## Selecting a crystal from crystals of three elements by its maximum zone-centre phonon frequency without LO shift

The question in this part is which of 10 crystals of three elements has a maximum zone-centre phonon frequency without LO shift of 327 cm⁻¹, within 20 cm⁻¹, where the maximum zone-centre phonon frequency without LO shift is calculated for one candidate at a time with LDA in CP2K. Earlier calculations provide the bulk modulus of all the candidates, and these values are collected in the following table.

```
candidate  structure  bulk modulus (GPa)
ZnNiSn2        P-3m1                  96
Al2Ge2S5       P-3m1                  51
AlGa4Sb5        Imm2                  56
Ca3ZnO4        Pm-3m                 135
InBP2          P-4m2                 105
In3BN4         P-43m                 182
Hg5Se2S3         R3m                  61
In2PN          P-4m2                  97
BAsO4            I-4                  57
KTlBr2         P-3m1                  22
```

Previous results for crystals of three elements reveal a tendency for a higher bulk modulus to accompany a higher maximum zone-centre phonon frequency without LO shift, and the candidates were chosen with this in mind.

The first candidate is BAsO4, whose maximum zone-centre phonon frequency without LO shift comes out as 939 cm⁻¹. Since the result is too high, I chose a crystal with a lower bulk modulus next, namely KTlBr2 (22 GPa), and it gives 141 cm⁻¹. The result is too low, which points to a higher bulk modulus. The next candidate is therefore AlGa4Sb5, with a bulk modulus of 56 GPa, and it gives 323 cm⁻¹. This is close enough to the target of 327 cm⁻¹, so this crystal is the one that was sought, found after three runs.